**Matching a set density within crystals that contain carbon**

The task is to find, among 14 crystals that contain carbon, the one with a density of 10.1 g/cm³ within 0.3 g/cm³. Calculations with PBEsol in VASP treat the candidates one by one.

For every candidate, the mean atomic mass is already known and appears in the table.

| candidate | structure | mean atomic mass (u) |
|---|---|---|
| MgGaHC | P4/mmm | 26.76 |
| CrW3CN3 | P3m1 | 82.19 |
| WMo5C6 | Amm2 | 61.30 |
| Nb6CN2 | P-31m | 66.38 |
| Ti2V2WC5 | R-3m | 44.15 |
| Ca2CdC3N6 | C2/m | 26.05 |
| Sn5C3 | Cm | 78.70 |
| CdGeCS | Pmm2 | 57.28 |
| Ge6C5 | C2/m | 45.08 |
| NbW2C3 | P-6m2 | 82.77 |
| ZrHgCO | P3m1 | 79.96 |
| Ti2Ta2CN3 | Cm | 63.96 |
| SiSn2C | P-4m2 | 69.38 |
| Ta2NbSiC2 | I4mm | 84.49 |

In earlier results for crystals that contain carbon, the density is mostly higher when the mean atomic mass is higher. The candidates are chosen with this in mind.

The search starts with Sn5C3, whose density comes out at 6.5 g/cm³.

Too low. A candidate with a higher mean atomic mass follows, namely Ta2NbSiC2 at 84.49 u, and yields 10.2 g/cm³.

This crystal meets the target of 10.1 g/cm³, so no further candidate follows.